At which pressure does the lattice parameter a of ZrC (rock salt) reach 4.59 Å, within 0.01 Å? Calculations with PET-MAD-S 1.6 in UPET answer this. Calculations can be done at 0, 5, 10, 15 and 20 GPa and at no other setting.

Starting at 0 GPa, the result is 4.72 Å.

It is known that pressure usually shortens the lattice parameters. With the current value too high, the search continues at 10 GPa, which yields 4.65 Å.

A straight line through the last two runs reaches the target at about 18.6 GPa. The nearest setting available is 20 GPa, which gives 4.59 Å.

With this value the target of 4.59 Å is met, and no further run is needed.